My aim is a crystal among 14 crystals that contain lead with a volume per atom of 23.0 Å³, give or take 0.8 Å³. I run PW91 calculations in SIESTA for one candidate after another.

For every candidate I already have the mean atomic mass, given in this table.

```
candidate	structure	mean atomic mass (u)
SiSn6Pb5	P1	148.0
Pb2SeS	R-3m	131.4
Ba2HfPbO6	P4/mmm	75.6
Li2MgPb	P6_3/mmc	61.3
HfSnPb2O6	R3m	80.8
Ba2ZrPbO6	P4/mmm	66.9
Pb6SeS5	P-6m2	123.5
Pb4SeS3	R-3m	125.5
HfPbO4	P-4m2	74.9
SrSi2Pb2	P-3m1	111.6
Ba2SnPbO6	P4/mmm	69.7
ZrTi2Pb3O9	Pmm2	63.5
SrZr2PbO6	P4/mmm	57.3
PdPbS2	Imma	94.4
```

I used a trend from earlier results for crystals that contain lead. Those with a higher mean atomic mass mostly also have a larger volume per atom.

The first candidate is SiSn6Pb5, with a volume per atom of 38.5 Å³. Since the result is too high, I moved to PdPbS2, whose mean atomic mass is lower at 94.4 u. The result is 23.0 Å³. This crystal is the one that matches the target of 23.0 Å³, so the search is complete.